# Transverse strain of AlGaIn2N4 (P3m1) as a function of strain along [11-20] under uniaxial stress

The task is to find the strain along [11-20] under uniaxial stress at which AlGaIn2N4 (P3m1) has a transverse strain of 0.3 %, within 0.1 %. The runs use SevenNet-l3i5 in SevenNet. Only the following settings are available: -1.6, -0.8, +0.8 and +1.6 %.

At -1.6 %, the first run gives 0.5 %. Because a crystal that is stretched in one direction usually shrinks across it and the current value is too high, the next setting to try is +0.8 %. This yields -0.2 %. From the last two runs, a straight line puts the target at about -0.91 %. At -0.8 % the value is 0.2 %. The tolerance is met. The search stops here.